Among 11 crystals that contain vanadium, one with a mean nearest-neighbour distance of 2.273 Å ± 0.020 Å is to be found. r2SCAN+rVV10 calculations in the unnamed code are made for one candidate at a time.

Already available for all candidates is the mean atomic mass, as listed below.

| candidate | mean atomic mass (u) |
|---|---|
| VCrP2Se8 (C2) | 66.4 |
| ScNb2VB4 (P1) | 40.6 |
| Ti2VWO8 (Cmmm) | 38.2 |
| HfVSn2O8 (Immm) | 49.6 |
| ScNb2VB4 (Amm2) | 40.6 |
| TiV4RuW2O20 (Pm) | 37.2 |
| Nb2V2CN3 (Imm2) | 42.7 |
| Hf3VN4 (Pmmm) | 80.3 |
| NbVO5 (Cm) | 32.0 |
| V3Co (Pm-3n) | 52.9 |
| V2O5 (Pmmn) | 26.0 |

For crystals that contain vanadium, earlier results indicate that the mean nearest-neighbour distance is mostly larger when the mean atomic mass is higher. This trend was applied when selecting candidates.

First, HfVSn2O8 is tried, giving 1.989 Å. Since the value is too low, a higher mean atomic mass is looked for. VCrP2Se8 (66.4 u) is chosen and gives 2.264 Å. This crystal is therefore the one that was sought, and the search ends after two runs.